Searching crystals of space group Cm for one with a wanted minimum optical phonon frequency

The question was which of 12 crystals of space group Cm comes to a minimum optical phonon frequency of 145.3 cm⁻¹, within 5.0 cm⁻¹. I calculated the minimum optical phonon frequency one candidate at a time with PET-OMat-S in UPET.

The following table gives the bulk modulus of all the candidates, as found in earlier calculations.

```
candidate    bulk modulus (GPa)
Si5Ge8Sn3                 58.86
NbW2Si5Ge                190.62
Sc2AlInN4                192.06
Zn2Pb3Se2S3               31.21
Co3NiRuSi10              156.54
Ge6Te5Se                  29.47
Si7Sn5                    55.81
Co4NiRh                  159.99
Al3InBi3As                42.13
TaNb5C5                  235.28
ScAl2GaN4                166.64
Al4Co3                   117.39
```

Among crystals of space group Cm, a higher bulk modulus has mostly gone with a higher minimum optical phonon frequency in earlier results, which helped decide which candidate to try.

I started with Co3NiRuSi10, whose minimum optical phonon frequency came out at 83.8 cm⁻¹. That is too low, so next I took a crystal with a higher bulk modulus: Sc2AlInN4, whose bulk modulus is 192.06 GPa. It gave 144.9 cm⁻¹. That makes this crystal the one being looked for, and the search stops here.